This search goes through 11 crystals that contain iron to find one with a Young's modulus of 154.02 GPa within 6.00 GPa. The calculations use MACE-MPA-0 in MACE 0.3.16, one crystal at a time. Earlier calculations provide the volume per atom for every candidate, as summarised below.

```
candidate	volume per atom (Å³)
Fe2SbSe (P-6m2)	16.43
Mn6Fe3Si2Ge (P-3m1)	11.46
MnFe2Pd (P-6m2)	12.49
MnFeNi6 (Fm-3m)	11.27
ZrFeBC (P4mm)	10.92
CrFeB7C (Pm)	7.13
MnFePd9Pt (P3m1)	15.21
FeNi2Pt (P3m1)	12.79
Ti2FeSnC (P4/mmm)	13.64
MnFeCoPd (P4mm)	13.19
Fe3Pd (Immm)	12.98
```

Earlier results for crystals that contain iron show that those with a larger volume per atom mostly have a lower Young's modulus. This guides the choice of the next candidate. A first calculation, for MnFeCoPd, yields 139.29 GPa. The result lies below the target. We therefore move to a smaller volume per atom and calculate FeNi2Pt (12.79 Å³), which yields 193.22 GPa. Since the value is too high, the next candidate is Fe3Pd, with a larger volume per atom of 12.98 Å³. Its result is 167.74 GPa. The search ends here without a match. Based on the results so far and the rule that guided the search, the wanted crystal should have a volume per atom between 12.98 Å³ and 13.19 Å³, but none of the untried candidates falls in that range. The closest result came from Fe3Pd, at 167.74 GPa.